This memo tracks a search on Si3GeO8 (Cmmm). The biaxial strain in the (001) plane is varied until the band gap is 3.78 eV within 0.01 eV. All runs use PBEsol in Quantum ESPRESSO. Results can be obtained only for 0, +0.8, +1.6 and +2.4 %.

The first run is at 0 %. It gives 3.87 eV.

The first run used a setting at the end of the range. Its result was too high. Only settings on one side remain. The next run uses +1.6 %. It gives 3.69 eV.

A straight line through the last two runs reaches the target at about +0.80 %. The nearest available setting is +0.8 %. It gives 3.78 eV.

That meets the target of 3.78 eV within the tolerance. No further runs are needed.